We look for a crystal among 10 crystals of space group Cm whose minimum direct gap is 3.92 eV, to within 0.10 eV. Each candidate is calculated in turn, using HSE06@PBE in GPAW. The crystal structures were relaxed beforehand with PBEsol.

The known mean atomic mass of each candidate is given in the following table.

| candidate | mean atomic mass (u) |
|---|---|
| AlGa2In2P5 | 55.09 |
| Al3Ga2AsP4 | 41.92 |
| AlSbP2 | 52.67 |
| AlGa5As2P4 | 54.11 |
| Al2GaP2N | 33.27 |
| MgZnSi2O6 | 24.18 |
| AlGa2InP4 | 50.64 |
| Mg2Zn2SiGeO8 | 29.15 |
| Rb2Ge2I3Br3 | 93.66 |
| La3Al3N2O6 | 44.41 |

Within crystals of space group Cm, the mean atomic masses and minimum direct gaps from earlier results mostly move in opposite directions. A higher mean atomic mass thus points to a smaller minimum direct gap. This guides which candidate is tried next.

We start with La3Al3N2O6. The calculation gives 3.80 eV. This is too low. A crystal with a lower mean atomic mass is next: Al3Ga2AsP4, with 41.92 u. It gives 2.68 eV. Against the trend, Al3Ga2AsP4 gives a result further from the target. The search goes on, with mean atomic mass as a guide but not a rule. Since the result is too low, the next choice is MgZnSi2O6, with a lower mean atomic mass of 24.18 u. The calculation gives 5.61 eV. A straight line through the last two results puts the target at a mean atomic mass of about 34.41 u. Of the crystals left, Al2GaP2N comes nearest with 33.27 u, and it gives 1.20 eV. The target is estimated at a mean atomic mass of about 27.66 u by a straight line through the last two points, and Mg2Zn2SiGeO8, with 29.15 u, is the closest remaining choice. It gives 3.96 eV. This is the crystal that was looked for. No further candidates need to be checked.